Biaxial strain in the (100) plane as a control on the minimum optical phonon frequency of NaLi3H4 (Pmmm)

The task was to find the biaxial strain in the (100) plane that brought the minimum optical phonon frequency of NaLi3H4 (Pmmm) to 161.86 cm⁻¹, within 0.20 cm⁻¹. Calculations were done with PBE in VASP. Only the settings -1.5, -0.75, +0.75 and +1.5 % were accessible to the calculations.

The first run, at -1.5 %, gave 148.68 cm⁻¹. Because the first run, at an extreme setting, already gave a value that was too low, the search could only move in one direction. -0.75 % came next and gave 154.59 cm⁻¹. A straight line through the last two runs reached the target at about +0.17 %. The nearest available setting was +0.75 %, which gave 161.30 cm⁻¹. Moving further in the same direction, we ran at +1.5 % and obtained 161.76 cm⁻¹. This met the target of 161.86 cm⁻¹ within the tolerance after four runs in total.